# Which of the indium-doped crystals has the wanted maximum gap near the Fermi level?

Using VASP with PBEsol, candidates from 10 indium-doped crystals are calculated one by one until the maximum gap near the Fermi level matches 1.5 eV within 0.1 eV.

Known from earlier calculations, the change in volume per atom of each candidate is given in the following table.

| candidate | crystal structure | defect | change in volume (%) |
|---|---|---|---|
| Cs2PtBr6 | Fm-3m | In-doped, cell of 36 atoms | −0.141 |
| CdSiAs2 | I-42d | In-doped, cell of 32 atoms | 0.882 |
| GaAlN2 | Cm | In-doped, cell of 36 atoms | 2.295 |
| Cd2HgS3 | P3m1 | In-doped, cell of 36 atoms | 0.860 |
| MgSiN2 | R-3m | In-doped, cell of 28 atoms | 4.739 |
| ZnCd3Se4 | P-43m | In-doped, cell of 32 atoms | 2.597 |
| MgSe2O5 | Pbcn | In-doped, cell of 32 atoms | 4.146 |
| ZnHgS2 | P3m1 | In-doped, cell of 32 atoms | 0.599 |
| NaSn2BiO6 | R3 | In-doped, cell of 30 atoms | 0.757 |
| HfCdO3 | R3c | In-doped, cell of 30 atoms | 1.032 |

To pick the next candidate, we use a trend seen in earlier results for indium-doped crystals: a larger change in volume per atom mostly comes with a larger maximum gap near the Fermi level.

First, In-doped MgSiN2 is calculated, giving 3.2 eV.

With the value above the target, In-doped GaAlN2 is chosen for its smaller change in volume per atom of 2.295 %. It yields 2.5 eV.

Too high. A smaller change in volume per atom is needed, so In-doped NaSn2BiO6 (0.757 %) is next, giving 1.7 eV.

Next, a linear estimate from the last two results gives a change in volume per atom of about 0.373 %, so In-doped ZnHgS2 (0.599 %) is calculated. It gives 0.3 eV.

The search ends here with no crystal found. The results and the guiding rule indicate that reaching the target of 1.5 eV would need a change in volume per atom between 0.599 % and 0.757 %. None of the remaining candidates has a change in volume per atom in that interval. Closest was In-doped NaSn2BiO6, at 1.7 eV.